This section traces a search for the biaxial strain in the (001) plane at which the density of Ta3NbAs3P (C2) equals 10.63 g/cm³, within 0.02 g/cm³, based on PBE calculations performed in VASP. No settings other than 0, +0.8, +1.6 and +2.4 % were considered in the runs.

The first run, at 0 %, gives 10.75 g/cm³. The current value is too high, and the physics offers a clear guide here: stretching a crystal usually lowers its density. Following this, the search turns to +1.6 %, where the value is 10.48 g/cm³.

A straight line through the last two runs reaches the target at about +0.71 %. The nearest available setting is +0.8 %, which gives 10.62 g/cm³. The value falls within the tolerance, and the search stops here, having used three runs.

All runs mentioned in this section appear in the table below, listed chronologically.

```
strain (%)  density (g/cm³)
0                     10.75
1.6                   10.48
0.8                   10.62
```